# Searching films that contain strontium for a target ionisation energy

Here the aim was an ionisation energy of 3.990 eV, within 0.100 eV, among 8 films that contain strontium. Each candidate was calculated in turn at the PBEsol level in GPAW. As a starting point, the following table gives the band gap of each candidate from earlier calculations.

```json
[
  {"candidate": "Sr2BrCl3(010)", "crystal structure": "–", "film": "13 Å, Br at the surface", "band gap (eV)": 4.5},
  {"candidate": "BaSrBi(100)", "crystal structure": "Imm2", "film": "5.1 Å", "band gap (eV)": 0.2},
  {"candidate": "SrF2(111)", "crystal structure": "fluorite", "film": "16.6 Å", "band gap (eV)": 6.5},
  {"candidate": "SrSe(110)", "crystal structure": "rock salt", "film": "8.8 Å", "band gap (eV)": 2.0},
  {"candidate": "SrCuO2(001)", "crystal structure": "Cmcm", "film": "7.8 Å", "band gap (eV)": 0.6},
  {"candidate": "SrCd2Sb2(11-20)", "crystal structure": "–", "film": "9 Å, Sb at the surface", "band gap (eV)": 0.7},
  {"candidate": "BaSrF4(100)", "crystal structure": "P4/nmm", "film": "8.4 Å", "band gap (eV)": 5.6},
  {"candidate": "Sr2MgB2O6(100)", "crystal structure": "C2/m", "film": "7.9 Å", "band gap (eV)": 3.4}
]
```

For films that contain strontium, earlier results indicate that the ionisation energy is mostly higher where the band gap is larger. This served as a guide in the search.

We began with Sr2MgB2O6(100), whose ionisation energy comes out as 4.461 eV. With the value above the target, we turned to SrSe(110), whose band gap is smaller at 2.0 eV, giving 4.221 eV. From the last two results, a straight line meets the target at a band gap of roughly 0.7 eV. Among those left, SrCd2Sb2(11-20) is nearest with 0.7 eV, and its result is 3.981 eV. Since its value matches the target of 3.990 eV within the tolerance, this crystal is the one that was looked for.